## Which of the crystals of two elements meets a bulk modulus target

One candidate at a time, the bulk modulus is calculated with PBEsol in the unnamed plane-wave code until one of 13 crystals of two elements gives 187 GPa within 8 GPa. Earlier calculations give the following volume per atom for the candidates.

```
candidate             volume per atom (Å³)
WMo (P4/nmm)                        15.502
AuSn (NiAs type)                    22.554
HfO2 (P4_2/nmc)                     10.955
ZrO2 (P4_2/nmc)                     11.086
TiSi2 (Fddd)                        13.788
WMo (CsCl type)                     15.494
InAu2 (I4/mmm)                      18.759
TaSi2 (Fddd)                        14.363
Al2Co (antifluorite)                14.673
BaGe5 (P6/mmm)                      22.022
TaPt (P4/mmm)                       15.874
SnC7 (P-43m)                         7.964
CdO (wurtzite)                      16.085
```

For crystals of two elements, volume per atom and bulk modulus have mostly moved in opposite directions in earlier results: a larger volume per atom, a lower bulk modulus. Candidates are picked accordingly.

The first candidate, Al2Co, gives 125 GPa.

Being below the target, this result points to a crystal with a smaller volume per atom. ZrO2, whose volume per atom is 11.086 Å³, gives 189 GPa.

The target was 187 GPa, and this crystal meets it. Search stopped after two runs.